Which of 10 crystals that contain copper reaches a formation energy of −2.123 eV/atom, within 0.040 eV/atom? To answer this, the formation energy is calculated with PBEsol in VASP 6.6.1, one candidate after another. For all candidates the mean atomic mass is known in advance, as the following table shows.

| candidate | mean atomic mass (u) |
|---|---|
| MgCu3O4 (Pm-3m) | 34.9 |
| AlNiCuAg (P4mm) | 64.3 |
| HfTiCuRu (P4mm) | 97.7 |
| NaCuCl2 (Amm2) | 39.4 |
| CuSnO3 (R3c) | 46.1 |
| CuPbO2 (P4/mmm) | 75.7 |
| InCu4Pd (F-43m) | 79.2 |
| Al2Cu5Rh (R-3m) | 59.3 |
| Al3Cu2Ru (Fmm2) | 51.5 |
| GaCuSi2O6 (R3) | 28.5 |

Previous results for crystals that contain copper suggest a common trend: where the mean atomic mass is higher, the formation energy is mostly higher as well, and the search draws on this.

The search begins with CuSnO3, whose formation energy comes out as −1.208 eV/atom.

The result is too high, so a candidate with a lower mean atomic mass is needed, and MgCu3O4, at 34.9 u, gives −1.112 eV/atom.

With MgCu3O4, the result moves away from the target rather than towards it, indicating that the mean atomic mass is not the whole story. The search continues with the remaining candidates. With the value too high, the next choice is GaCuSi2O6, which has a lower mean atomic mass of 28.5 u and gives −2.103 eV/atom.

This crystal thus meets the target of −2.123 eV/atom, which concludes the search.